### Selection of a crystal with a specified density from crystals that contain tantalum

The search concerned 9 crystals that contain tantalum. A density of 7.682 g/cm³, with a tolerance of 0.300 g/cm³, was to be found, and the candidates were calculated one at a time at the r2SCAN+D3(BJ) level with the unnamed plane-wave code. For all candidates, the mean atomic mass was known beforehand. The values are given below.

\begin{tabular}{lrr}
\hline
candidate & structure & mean atomic mass (u) \\
\hline
TaWAs2Cl2 & P-6m2 & 97.59 \\
TaPtS4 & P2/m & 84.05 \\
Ta5Te2 & I4/mmm & 165.71 \\
TaSnS4 & P-6m2 & 71.32 \\
Hf2TiTaN2 & Amm2 & 102.30 \\
TaSe2 & P6\_3/mmc & 112.96 \\
HfTaTe2Se2 & Cm & 128.76 \\
TaNbS4 & P-3m1 & 67.02 \\
ZrHf4Ta3Si8 & Pmm2 & 98.29 \\
\hline
\end{tabular}

Earlier results for crystals that contain tantalum show that those with a higher mean atomic mass mostly have a higher density. This is used to guide the choice of candidates.

1. For TaSnS4, calculated first, the result was 5.649 g/cm³.
2. A result below the target was obtained, so Hf2TiTaN2 was selected, having a higher mean atomic mass of 102.30 u. The calculation gave 12.198 g/cm³.
3. Drawing a straight line through the previous two results pointed to a mean atomic mass of about 80.94 u. Among those left, TaPtS4 (84.05 u) was closest. Its result was 7.018 g/cm³.
4. A linear estimate from the last two results indicated a mean atomic mass of about 86.39 u. The nearest remaining candidate, TaWAs2Cl2 (97.59 u), yielded 8.554 g/cm³.

The search was stopped after four runs. As follows from the results collected and the rule applied, the wanted crystal should have a mean atomic mass between 84.05 u and 97.59 u. No candidate in this interval remains to be tried. Of the values obtained, 7.018 g/cm³ for TaPtS4 came closest to 7.682 g/cm³.